For CdS (wurtzite), the share of Cd replaced by Hg is changed until the volume per atom is 24.97 Å³, within 0.02 Å³. All runs are done with Stillinger-Weber in LAMMPS 22 Jul 2025. Only the values 0, 25, 50, 75 and 100 % can be sampled in the calculations.

The starting point is 0 %. It gives 24.83 Å³.

Run one used the outermost setting, and the value came out too low. The remaining settings are all on one side. The search moved to 25 %. This run gave 24.91 Å³.

A linear estimate from the last two runs puts the target near 44 %. The closest setting is 50 %. It gives 24.98 Å³.

This meets the target of 24.97 Å³ within the tolerance. The search ends.

Below is the full list of runs, in the order in which they were made.

```
share replaced (%),volume per atom (Å³)
0,24.83
25,24.91
50,24.98
```